### Search over biaxial strain in the (001) plane for a set density of Ge3Sn2Te5 (C2/m)

The density of Ge3Sn2Te5 (C2/m) should come to 6.44 g/cm³ (tolerance 0.01 g/cm³). The biaxial strain in the (001) plane is varied, and each setting is calculated with PBEsol in VASP. The available settings are 0, +0.5, +1 and +1.5 %, and no others can be run.

The first setting tried is 0 %, which gives 6.53 g/cm³. So far the value is too high. Known from physics: stretching a crystal usually lowers its density. Next run uses +0.5 % and gives 6.48 g/cm³. A straight line through the last two runs reaches the target at about +0.90 %. The nearest available setting is +1 %, which gives 6.44 g/cm³. This meets the target of 6.44 g/cm³. Search ends.